The task is to find, among 12 crystals of space group Amm2 that contain phosphorus, one whose shear modulus is 86.09 GPa within 2.00 GPa. Candidates are calculated one by one with PET-OMat-S, using UPET 0.3.1. The table that follows lists the formation energy of each candidate, taken from earlier calculations.

```
candidate,formation energy (eV/atom)
Al2In2BiP3,-0.21
Ti3Mn3InP,-0.26
Au4SnPbP4,-0.16
TaNb2WP4,-0.82
GaIn3P4,-0.26
Fe3CoNi2P3,-0.49
Al4SbAsP2,-0.42
Ga4SbAsP2,-0.28
Mn3CoNi2P3,-0.60
Mn2FeCo3P3,-0.60
Al2GaIn5P8,-0.34
In4SbAsP2,-0.17
```

In the search that follows, one guide is the trend seen earlier for crystals of space group Amm2 that contain phosphorus: where the formation energy is higher, the shear modulus is mostly lower.

The first candidate is In4SbAsP2, whose shear modulus comes out at 25.56 GPa. With the last value too low, Mn2FeCo3P3 is taken next, as its formation energy (−0.60 eV/atom) is lower. The calculation yields 86.70 GPa. With this result inside the tolerance, the search among the crystals stops here.